# Finding a target formation energy within crystals of two elements

Using revPBE in Quantum ESPRESSO, we calculate the formation energy of 10 crystals of two elements one by one until a value of −0.49 eV/atom, within 0.06 eV/atom, is found. The table below lists the volume per atom of the candidates, as obtained in earlier calculations.

```json
[
  {"candidate": "Nb3Ir (Pm-3n)", "volume per atom (Å³)": 17.4},
  {"candidate": "Nb3Os (Pm-3n)", "volume per atom (Å³)": 17.3},
  {"candidate": "TiRh (R-3m)", "volume per atom (Å³)": 15.7},
  {"candidate": "Ge3C (P-4m2)", "volume per atom (Å³)": 17.8},
  {"candidate": "ZrO2 (P4_2/nmc)", "volume per atom (Å³)": 11.8},
  {"candidate": "AlRu (CsCl type)", "volume per atom (Å³)": 13.7},
  {"candidate": "HfN (rock salt)", "volume per atom (Å³)": 11.8},
  {"candidate": "Zr3Hf (Cu3Au type)", "volume per atom (Å³)": 23.5},
  {"candidate": "SiGe3 (P-4m2)", "volume per atom (Å³)": 23.2},
  {"candidate": "Zr3Si (Cu3Au type)", "volume per atom (Å³)": 20.3}
]
```

The choice of the next candidate follows a tendency seen in earlier results for crystals of two elements, where a larger volume per atom mostly goes with a higher formation energy. We start with Zr3Si, which gives −0.35 eV/atom. The result lies above the target. Moving to a smaller volume per atom, we calculate Ge3C (volume per atom 17.8 Å³) and find 0.54 eV/atom. With Ge3C, the value moves away from the target rather than toward it, showing that the volume per atom is not the only factor. The search goes on. Since the result is too high, the next candidate should have a smaller volume per atom. We choose AlRu, with 13.7 Å³, and obtain −0.63 eV/atom. Because this is too low, the search moves to Nb3Os, a crystal with a larger volume per atom of 17.3 Å³. Its result is −0.27 eV/atom. The last two results define a straight line that reaches the target at a volume per atom of about 15.1 Å³. The nearest candidate still available is TiRh, with 15.7 Å³, and its result is −0.49 eV/atom. This value agrees with the target of −0.49 eV/atom within the tolerance, so this crystal is the one looked for.